Goal of this workflow: among 12 crystals that contain palladium, find one whose mean nearest-neighbour distance is within 0.0100 Å of 2.7855 Å. The candidates are calculated one at a time in SIESTA at the vdW-DF-cx level. The following table gives the mean atomic mass of each candidate, known before the search starts.

| candidate | structure | mean atomic mass (u) |
|---|---|---|
| CoAgPdSn | Pm | 98.0 |
| LiAuPd2 | Heusler | 104.2 |
| AuHgPd2 | Heusler | 152.6 |
| NiPdGe2 | P2_1/m | 77.6 |
| PdTe2 | Pbca | 120.5 |
| Pd2BiSb | P-6m2 | 135.9 |
| Cu3Pd | Cu3Au type | 74.3 |
| CaPd2 | cubic Laves | 84.3 |
| CuPd | CsCl type | 85.0 |
| TiPd3Si3Ge | Pm | 65.5 |
| PdBr2 | R-3m | 88.7 |
| PdAs2 | I4/mmm | 85.4 |

Among crystals that contain palladium, a higher mean atomic mass has mostly gone with a larger mean nearest-neighbour distance in earlier results, and the search uses this to choose candidates.

For Cu3Pd, the first candidate, we get 2.5906 Å. That is too low, so we move to a crystal with a higher mean atomic mass: PdTe2, at 120.5 u. It gives 2.7484 Å. The last two results, joined by a straight line, point to a mean atomic mass near 131.4 u. Running Pd2BiSb, whose mean atomic mass of 135.9 u is the nearest among those left, gives 2.7883 Å. That matches 2.7855 Å within the tolerance, so this crystal is the one, found after three runs.